A search over biaxial strain in the (001) plane for a chosen mean nearest-neighbour distance of SrZn2Ge2 (I4/mmm)

The aim was to find the biaxial strain in the (001) plane at which the mean nearest-neighbour distance of SrZn2Ge2 (I4/mmm) reached 2.7535 Å, within 0.0010 Å. This was done with PBE calculations in VASP 6.6.1. Runs were possible at -2, -1, 0, +1 and +2 % and at no intermediate or further settings.

At −2 %, the first run gave 2.7453 Å. At this stage the result was too low. It is known that stretching a crystal usually moves its atoms apart, so the search moved to −1 %. There the value was 2.7477 Å.

A straight line through the last two runs reached the target at about +1.4 %. The nearest available setting was +1 %, which gave 2.7600 Å. A linear estimate from the last two runs put the target at about −0.1 %, so the next run was made at the nearest available setting, 0 %. It gave 2.7532 Å. This was within the tolerance, and the search ended there.

The runs were recorded as follows, listed in the order of execution.

```
strain (%)	mean nearest-neighbour distance (Å)
-2	2.7453
-1	2.7477
1	2.7600
0	2.7532
```